At which biaxial strain in the (100) plane does the mean nearest-neighbour distance of TiWO4 (Pmmm) come to 1.9560 Å, within 0.0020 Å? Calculations with r2SCAN in VASP 6.6.1 answer this. Runs are available only at the following settings: -1.5, 0, +1.5 and +3 %.

The first run, at 0 %, gives 1.9666 Å. Stretching a crystal usually moves its atoms apart. With the value too high, this points to −1.5 % as the next setting. Result: 1.9554 Å. The result meets the target of 1.9560 Å within tolerance. The search ends after two runs.